Our target is an ionisation energy of 5.526 eV, within 0.020 eV, among 10 films with (11-20) faces that contain arsenic. Candidates are calculated one at a time with r2SCAN in the unnamed code. We start from the band gap values of the candidates, which earlier calculations have already provided.

| candidate | crystal structure | film | band gap (eV) |
|---|---|---|---|
| GaInAs2(11-20) | P3m1 | 8.3 Å | 1.576 |
| MgBe2As2(11-20) | P-3m1 | 3.8 Å | 2.235 |
| Ga2In3As5(11-20) | R3m | 6.3 Å | 0.688 |
| Ga5As3P2(11-20) | R3m | 7.9 Å | 1.371 |
| Ga4SbAsP2(11-20) | R3m | 4.1 Å | 1.911 |
| Al5SbAs3P(11-20) | R3m | 6.1 Å | 0.404 |
| AlGa2AsP2(11-20) | P3m1 | 7.9 Å | 1.503 |
| Ga2SbAs(11-20) | P3m1 | 6.3 Å | 0.712 |
| GaInSbAs(11-20) | R3m | 8.6 Å | 1.053 |
| Ga4Sb2AsP(11-20) | – | 8 Å, P at the surface | 1.101 |

In earlier results for films with (11-20) faces that contain arsenic, candidates with a larger band gap mostly also had a higher ionisation energy, so we let the band gap steer the search. We begin with Ga2In3As5(11-20), whose ionisation energy comes out at 5.192 eV. Since the value is too low, the next candidate should have a larger band gap. We chose GaInAs2(11-20), with 1.576 eV, and found 5.383 eV. Being below the target, this calls for a candidate with a larger band gap. Ga4SbAsP2(11-20), at 1.911 eV, gives 5.522 eV. That result lies within the tolerance, which makes this crystal the one sought. The search took three runs in total.